This search looks for the biaxial strain in the (001) plane that brings the minimum direct gap of CaTe (rock salt) to 4.117 eV within 0.010 eV. All runs use PBEsol0 in PySCF. Before these calculations, all structures were relaxed with PBEsol. For now, the runs are limited to the settings -3.6, -2.4, -1.2 and 0 %.

The search begins at 0 %, which gives 4.209 eV.
Starting from an end setting gave a result that is too high. The search therefore proceeds in the one direction left open, to -1.2 %, where the result is 4.123 eV.
Here the result falls within the tolerance around the target 4.117 eV, and the search ends.